### Locating the biaxial strain in the (10-10) plane that yields a desired volume per atom for Zr3CN (R3c)

We determine the biaxial strain in the (10-10) plane at which Zr3CN (R3c) attains a volume per atom of 14.34 Å³ to within 0.03 Å³, using PET-OMAD-S in UPET. No setting other than -1, 0, +1 and +2 % can be sampled.

A first calculation at 0 % returns 14.54 Å³.

−1 % is chosen next because the value is too high and stretching a crystal usually gives it more volume. This run gives 14.33 Å³.

The result is close enough to the target of 14.34 Å³, so no further runs are needed.